The question is which biaxial strain in the (001) plane brings the volume per atom of InP (zinc blende) to 24.9 Å³, within 0.1 Å³. Each run uses LDA in SIESTA 5.4.2. The search is limited to runs at -2, -1, 0, +1 and +2 %.

Starting at +1 % gives 25.3 Å³. It is known that stretching a crystal usually gives it more volume. With the current value too high, the next setting is -1 %, giving 24.9 Å³. This is within tolerance of the target, 24.9 Å³, and the search ends after two runs.